We seek, among 15 crystals of space group R32 that contain oxygen, one whose band gap is 2.548 eV within 0.200 eV, calculating the band gap of one candidate at a time with PBEsol in FLEUR MaX-R8.1. Structures: relaxed with PBE before these calculations. The table gives the known mean atomic mass of each candidate.

| candidate | mean atomic mass (u) |
|---|---|
| LaLuAl2O6 | 46.38 |
| YTlO3 | 68.26 |
| LaGa2BiO6 | 58.33 |
| AlGaO3 | 28.94 |
| YScAl2O6 | 28.38 |
| LiMgOs2O6 | 50.77 |
| ZnSiO3 | 28.29 |
| YScO3 | 36.37 |
| YAl2BiO6 | 44.78 |
| ScAlO3 | 23.99 |
| LaYAl2O6 | 37.78 |
| ZnSnO3 | 46.42 |
| YAlO3 | 32.78 |
| YInO3 | 50.34 |
| MgSiO3 | 20.08 |

Earlier results for crystals of space group R32 that contain oxygen show that those with a higher mean atomic mass mostly have a smaller band gap. This guides the choice among the candidates. First candidate: ScAlO3, with a band gap of 4.323 eV. Too high, so a crystal with a higher mean atomic mass is next: LaYAl2O6, with mean atomic mass 37.78 u. It gives 4.477 eV. Against the rule of thumb, LaYAl2O6 moved the result away from the target. Mean atomic mass alone does not decide, and the search goes on. Since the last result is too high, the next candidate has a higher mean atomic mass: LaGa2BiO6, at 58.33 u, giving 2.322 eV. The last two results, joined by a straight line, place the target near a mean atomic mass of 56.17 u. LiMgOs2O6, with 50.77 u, comes nearest and gives 0.000 eV. With LiMgOs2O6, the result moved away from the target. The rule of thumb fails here, so mean atomic mass is not the only factor. The search continues. Since the last result is too low, the next candidate has a lower mean atomic mass: YAl2BiO6, at 44.78 u, giving 2.570 eV. The target is 2.548 eV, and this crystal meets it. Total: five runs.